Control of volume per atom in Al2Ga2AsP3 (Pm) by strain along [100] under uniaxial stress

In this example, runs with PBEsol in VASP are made at different settings of strain along [100] under uniaxial stress until the volume per atom of Al2Ga2AsP3 (Pm) lies within 0.020 Å³ of 21.084 Å³. Runs can be carried out at -1.6, -0.8, 0, +0.8 and +1.6 %, and at no other setting.

We begin at 0 %, which yields 20.881 Å³. The current value is too low, and stretching a crystal usually gives it more volume. Accordingly, +0.8 % is chosen next. It gives 20.985 Å³. A straight line through the last two points puts the target near +1.56 %. We run at +1.6 %, the nearest available setting, and obtain 21.090 Å³. The result lies within the tolerance of the target value, and the search stops after three runs.

The table below lists all runs described above, in the order in which they were made.

```
strain (%)  volume per atom (Å³)
0                         20.881
0.8                       20.985
1.6                       21.090
```